# Screening point defects in crystals that contain indium for a target substitution energy

Target: a substitution energy of 2.02 eV, within 0.20 eV, among 12 point defects in crystals that contain indium. Each candidate is calculated with MACE-MPA-0+D3(BJ) in MACE, one after the other.

For each candidate, the change in volume per atom is already known from earlier calculations:

| candidate | crystal structure | defect | change in volume (%) |
|---|---|---|---|
| InP | I-4m2 | Zn-doped, +2% biaxial strain in the (001) plane, cell of 32 atoms | -1.31 |
| Al2In2Sb3As | Pmm2 | Cd-doped, cell of 32 atoms | 0.03 |
| LiInAsCl | R3m | I-doped, cell of 28 atoms | 2.15 |
| In5AgSe4S4 | P-42m | Zr-doped, cell of 28 atoms | 0.23 |
| AlIn3O6 | R3 | Si-doped, cell of 40 atoms | -0.72 |
| Ga3InSe2S2 | P3m1 | Zn-doped, cell of 32 atoms | -0.86 |
| GaIn3Se4 | P3m1 | Sb-doped, cell of 32 atoms | 0.74 |
| Na3InP2O8 | C2/m | Se-doped, cell of 42 atoms | 4.06 |
| InAlSb2 | P-4m2 | Ni-doped, −2.25% biaxial strain in the (001) plane, cell of 32 atoms | -1.12 |
| InAlN2 | I-42d | Hg-doped, cell of 40 atoms | 2.35 |
| YGa4InN6 | P3m1 | C-doped, cell of 36 atoms | 0.56 |
| GaInTe2 | P-6m2 | Hg-doped, cell of 32 atoms | -0.16 |

Earlier results for point defects in crystals that contain indium show that those with a larger change in volume per atom mostly have a higher substitution energy. The search uses this to choose the next candidate.

First calculated is Hg-doped InAlN2. Its substitution energy comes out as 6.49 eV.

To lower the result, the search moves to a smaller change in volume per atom, choosing Ni-doped InAlSb2 (-1.12 %). Its result is 0.43 eV.

The linear estimate from the last two results is a change in volume per atom of about -0.21 %. The closest remaining candidate is Hg-doped GaInTe2, with -0.16 %. It gives 0.58 eV.

Too low. The next candidate, C-doped YGa4InN6, has a larger change in volume per atom of 0.56 % and gives 2.11 eV.

That is within the tolerance, which ends the search with this crystal.